We look for the share of O replaced by S at which LiAgO (I4/mmm) has a shear modulus of 6.13 GPa, within 0.90 GPa, using PBE calculations in the unnamed plane-wave code. Calculations are available only at the following settings: 0, 25, 50 and 100 %.

The search begins at 50 %, with a result of 9.41 GPa. This is too high, and one run does not show which way to go. A second run at 100 % gives 6.26 GPa. This lies within the tolerance of the target, so the search ends after two runs.